## Finding the right share of Si replaced by Ge for the distance to the site's neighbours of CoSi2 (fluorite)

Our aim was to tune the share of Si replaced by Ge until the distance to the site's neighbours of CoSi2 (fluorite) came within 0.002 Å of 2.356 Å. All runs were done in GPAW with PBEsol. The calculations could be done at 0, 6.25, 12.5 and 25 % only.

The first run, at 0 %, gives 2.306 Å.

The value from the first run, at the extreme setting, was too low. With only one direction left to go, we moved on to 6.25 %. This run gave 2.340 Å.

We moved in the right direction, just not far enough. Going on to 12.5 % gives 2.349 Å.

The direction was right but the step too short. At 25 %, further along, the result is 2.356 Å.

This is close enough to 2.356 Å, and we are done after four runs.